**Dependence of the uniaxial stress of Na2O (antifluorite) on strain along [111] under uniaxial stress**

The strain along [111] under uniaxial stress required for Na2O (antifluorite) to have a uniaxial stress of −1.56 GPa, within a tolerance of 0.10 GPa, is found through a series of PBE calculations in CP2K. Runs can be carried out at -2.4, -1.2, +1.2 and +2.4 %, and at no other setting.

The opening run is made at +1.2 % and gives 0.73 GPa. The value obtained so far is too high. Since more stretching needs more tensile stress, the next run uses −1.2 %, which gives −0.81 GPa. A linear estimate from the last two results places the target near −2.4 %. The closest setting available, −2.4 %, yields −1.55 GPa. After three runs, the search ends at −2.4 %, where the value of −1.55 GPa meets the target.